Reaching a chosen volume per atom in CoCuSn2 (P-3m1) by adjusting biaxial strain in the (11-20) plane

For CoCuSn2 (P-3m1), we search for the biaxial strain in the (11-20) plane that yields a volume per atom of 17.345 Å³, allowing a deviation of 0.010 Å³. Each trial is a calculation with r2SCAN in GPAW. The calculations, however, can only be carried out at -1.5, -1, -0.5 and 0 %, and at no other settings.

A first calculation at 0 % returns 17.592 Å³. The result up to this point is too high. It is known that stretching a crystal usually gives it more volume, so the setting has to be shifted accordingly, and with −0.5 % the calculation gives 17.515 Å³. The linear estimate based on the two most recent runs is about −1.60 %. Since −1.5 % is the nearest setting available, we calculate there and find 17.349 Å³. Since this is within the tolerance, no further runs are needed, and the search ends after three runs.